Looking through crystals that contain scandium for the band gap we are after

We have 8 crystals that contain scandium. We want one with a band gap of 2.9 eV, give or take 0.2 eV. Each candidate is calculated separately with r2SCAN in the unnamed code. First, the known values. Earlier calculations give each candidate's shortest interatomic distance, as listed here.

| candidate | structure | shortest distance (Å) |
|---|---|---|
| ScCl3 | ReO3 type | 2.48 |
| RbScS2O8 | P-3m1 | 1.45 |
| ScAl3 | Cu3Au type | 2.89 |
| KScMo2O8 | P-3m1 | 1.72 |
| Cs2NaScCl6 | Fm-3m | 2.49 |
| ScAgSe2 | P-3m1 | 2.72 |
| NaScTl2F6 | Fm-3m | 2.02 |
| ScAl2 | cubic Laves | 2.67 |

For crystals that contain scandium, a larger shortest interatomic distance mostly goes with a smaller band gap. That is what earlier results show. So it guides which candidate we pick.

The search begins with ScAl3. Its band gap is 0.0 eV. The result is too low, so the next shortest interatomic distance should be smaller. NaScTl2F6 has 2.02 Å. It gives 5.0 eV. Draw a straight line through the last two results. It puts the target at a shortest interatomic distance of about 2.39 Å. Of the crystals left, ScCl3 comes nearest, at 2.48 Å. It gives 3.0 eV. This is close enough to 2.9 eV. So this crystal is the one we wanted.